The goal is to find the biaxial strain in the (001) plane that gives WMo2S6 (Cm) a density of 6.220 g/cm³, within 0.020 g/cm³. Calculations with PBE+D3(BJ) in GPAW 26.7.0 are used for this. The set of possible settings is -1.5, 0, +1.5 and +3 %, and no others can be run.

The first calculation is at 0 %. The result is 6.083 g/cm³. So far the result is too low. Since stretching a crystal usually lowers its density, the next setting should be -1.5 %. The run with -1.5 % gives 6.219 g/cm³. This value is close enough to 6.220 g/cm³. No further runs are needed.